Searching crystals that contain scandium for a target band gap

The goal is a band gap of 1.456 eV, within 0.090 eV, among 10 crystals that contain scandium. We calculate candidates one by one with PBEsol in GPAW 26.7.0.

For each candidate, we already know the formation energy from previous calculations. The table collects these values.

<table>
<tr><th>candidate</th><th>structure</th><th>formation energy (eV/atom)</th></tr>
<tr><td>Sc2GeTe2Se2</td><td>Imm2</td><td>-0.9879</td></tr>
<tr><td>ScAgSn</td><td>P-62m</td><td>-0.5388</td></tr>
<tr><td>ScAlSi</td><td>P-6m2</td><td>-0.4940</td></tr>
<tr><td>ScTa2AgO7</td><td>P4/mmm</td><td>-2.2882</td></tr>
<tr><td>Sc2GaPt8Sb</td><td>R3m</td><td>-0.5862</td></tr>
<tr><td>LuScO3</td><td>P3m1</td><td>-3.5159</td></tr>
<tr><td>ScMn2S3</td><td>Immm</td><td>-0.9727</td></tr>
<tr><td>Sc2BiClO4</td><td>P4/mmm</td><td>-2.5247</td></tr>
<tr><td>Sc2Al2GaSb5</td><td>Cm</td><td>-0.2029</td></tr>
<tr><td>CaSc2GeO6</td><td>Fm-3m</td><td>-2.1498</td></tr>
</table>

We choose candidates using a trend from earlier results for crystals that contain scandium: where the formation energy is higher, the band gap is mostly smaller.

We start with LuScO3, which gives 3.579 eV.

The result is too high. Next comes CaSc2GeO6, whose formation energy is higher at -2.1498 eV/atom, and it yields 0.000 eV.

From the last two points, a straight line gave about -2.7056 eV/atom for the formation energy at the target. Sc2BiClO4, with -2.5247 eV/atom, was nearest among those left and gave 2.164 eV.

Fitting a straight line to the last two results gives about -2.4020 eV/atom for the formation energy. The closest candidate left is ScTa2AgO7 (-2.2882 eV/atom), which yields 1.425 eV.

So this crystal is the one we look for, found after four runs.